We determine the biaxial strain in the (0001) plane for which the mean nearest-neighbour distance of Ge3Sn (P-3m1) equals 2.508 Å within 0.001 Å, and we do so by running PBEsol calculations in GPAW. The calculations are possible at -1.6, -0.8, 0, +0.8 and +1.6 % and at no other setting.

The first run, at 0 %, gives 2.503 Å.

The current value is too low, and stretching a crystal usually moves its atoms apart. The next setting is therefore +1.6 %. It returns 2.515 Å.

A straight line through the last two runs reaches the target at about +0.67 %. The nearest available setting is +0.8 %, which gives 2.509 Å.

This lies within the tolerance of the target, so the search ends after three runs.